Finding the biaxial strain in the (001) plane that sets the density of MoB (I4_1/amd)

For MoB (I4_1/amd) we seek the biaxial strain in the (001) plane that brings its density to 8.97 g/cm³, allowing a tolerance of 0.01 g/cm³. The calculations are run with PET-OMAD-S in UPET 0.3.1. The calculations can be carried out only at the following settings: -2.4, -1.6, -0.8 and 0 %.

A first calculation at 0 % yields 8.72 g/cm³.

As the current value is too low and stretching a crystal usually lowers its density, the search moves to -0.8 %. This gives 8.80 g/cm³.

A straight line through the last two runs reaches the target at about -2.50 %. The nearest available setting is -2.4 %, which gives 8.97 g/cm³.

This lies within the tolerance, so we are finished after three runs.

The runs described above are listed in the table below, in the order in which they were carried out.

```
strain (%)  density (g/cm³)
0                      8.72
-0.8                   8.80
-2.4                   8.97
```